We want the biaxial strain in the (001) plane at which the band gap of HfSi2SnO8 (I-4m2) reaches 2.96 eV, within 0.01 eV, and we find it with PBEsol calculations in GPAW 26.7.0. The settings we can actually compute are -1.5, -1, -0.5 and 0 %, and that is the full list.

The first run, at 0 %, gives 2.89 eV.

Starting at an end of the range, we get a value that is too low. That leaves one direction to search in. -0.5 % comes next and gives 2.95 eV. That is within the tolerance, so we stop here after two runs.